# Adjustment of the biaxial strain in the (001) plane to reach a chosen band gap for CaClF (P4/nmm)

For CaClF (P4/nmm), we look for the biaxial strain in the (001) plane giving a band gap of 5.371 eV, accepting results within 0.004 eV. The calculations use LDA in Quantum ESPRESSO. The geometries used here were obtained from an earlier relaxation with PBEsol. Calculations can be carried out only at -3, -1.5, 0, +1.5 and +3 %, so any answer is restricted to these settings.

The first run, at −1.5 %, gives 5.363 eV. This is too low, and one run does not show which way to go, so a second run is made at +1.5 %. It gives 5.387 eV.

A straight line through the last two runs reaches the target at about −0.5 %. The nearest available setting is 0 %, which gives 5.372 eV. This meets the target of 5.371 eV within the tolerance, which concludes the search.

A complete list of the runs, in chronological order, is given below.

```
strain (%),band gap (eV)
-1.5,5.363
1.5,5.387
0,5.372
```